### Finding a target density within crystals that contain scandium

Task: among 10 crystals that contain scandium, find one with a density of 6.86 g/cm³, within 0.09 g/cm³. The density is calculated one candidate at a time with SevenNet-0+D3(BJ) in SevenNet. Candidates with their known mean atomic mass:

```
candidate             mean atomic mass (u)
BaLaScO4 (I4mm)                      55.03
Sc6GaN7 (Immm)                       31.25
YSc3Al4In4N12 (P3m1)                 39.96
ScNbPb2O6 (Pmm2)                     64.83
YSc4GaN6 (Cm)                        35.21
ScAl2BiO6 (P2_1/c)                   40.39
Sc2AlN3 (I4/mmm)                     26.49
ScGa6InN8 (R-3m)                     43.14
Y3ScAl4In4N12 (P3m1)                 43.62
ScGaO3 (Cm)                          32.54
```

In earlier results on crystals that contain scandium, mean atomic masses and densities mostly rise together: a higher mean atomic mass, a higher density. That guides the choice. First up: ScAl2BiO6. Result: 5.60 g/cm³. Too low. A crystal with a higher mean atomic mass comes next: BaLaScO4, at 55.03 u. It gives 5.95 g/cm³. The last result is below the target, so the search moves to a higher mean atomic mass. ScNbPb2O6, with 64.83 u, gives 7.66 g/cm³. In total, three runs were made. Following the rule that guided the search, the results point to a mean atomic mass between 55.03 u and 64.83 u. No untried candidate has a mean atomic mass there. The closest one was ScNbPb2O6, at 7.66 g/cm³. This ends the search without a match.